Finding the biaxial strain in the (0001) plane at which WMoSe4 (P-6m2) reaches a target effective electron mass

We look for the biaxial strain in the (0001) plane that brings the effective electron mass of WMoSe4 (P-6m2) to 0.56 mₑ (tolerance 0.01 mₑ), using GLLB-SC in GPAW. Structure relaxation precedes these calculations and uses r2SCAN+D3(BJ). Runs are possible only at -1, 0, +1 and +2 %.

The first run, at +1 %, gives 0.66 mₑ. This exceeds the target, but one result cannot say which way to move. A second run at -1 % gives 0.52 mₑ.

A straight line through the last two runs reaches the target near -0.4 %. The nearest available setting is 0 %, which gives 0.56 mₑ. The value falls within the tolerance. No further run is needed.